At which biaxial strain in the (001) plane does Ca2H2BrCl (P4mm) have a band gap of 3.891 eV, within 0.004 eV? We answer this question with PBE calculations in FLEUR. Before these calculations, we relax the crystal structures with PBE+D3(BJ). The calculations are possible at -3, -2, -1 and 0 % and at no other setting.

We start at 0 % and obtain 3.979 eV.

I start at one end of the range, and the result is too high. This leaves settings on one side only. With -1 %, the value becomes 3.965 eV.

We keep the direction of the last step and go further, to -2 %, where we get 3.931 eV.

A straight line through the last two runs reaches the target at about -3.2 %. The nearest available setting is -3 %, which gives 3.891 eV.

This meets the target of 3.891 eV within the tolerance, and the search finishes after four runs.